I search for the pressure that gives GeSnTeS (P4/mmm) a lattice parameter a of 4.1303 Å, within 0.0050 Å. The runs use r2SCAN in VASP 6.6.1. I can run the calculations at 0, 1, 2 and 3 GPa and at no other settings.

My first run is at 2 GPa. It gives 4.0982 Å. At this point the result is too low, and pressure usually shortens the lattice parameters. That points to 0 GPa, and the run there gives 4.1446 Å.

A straight line through the last two runs reaches the target at about 0.6 GPa. The nearest setting available is 1 GPa, and it gives 4.1203 Å. Although 4.1303 Å falls between the results for the neighbouring settings 0 GPa and 1 GPa, neither of them comes within the tolerance, so the search ends without a match. Of the two, 1 GPa comes closest with 4.1203 Å, and interpolating linearly between them puts the target near 0.6 GPa.